**Finding the right biaxial strain in the (001) plane for a chosen maximum atomic spin moment in Sr3Ru2O7 (I4/mmm)**

Calculations with r2SCAN, run in VASP, are used to find the biaxial strain in the (001) plane that brings the maximum atomic spin moment of Sr3Ru2O7 (I4/mmm) to 1.538 μB, allowing 0.007 μB either way. The calculations can only be run at a fixed set of settings, however: -2.4, -1.2, 0, +1.2 and +2.4 %.

The first run, at 0 %, gives 1.429 μB. This is below the target, but one run alone cannot say in which direction to move. A second run at +1.2 % gives 1.461 μB.

That moved in the right direction but fell short, so we go further, to +2.4 %, and get 1.543 μB. That is within the tolerance, so the search stops here.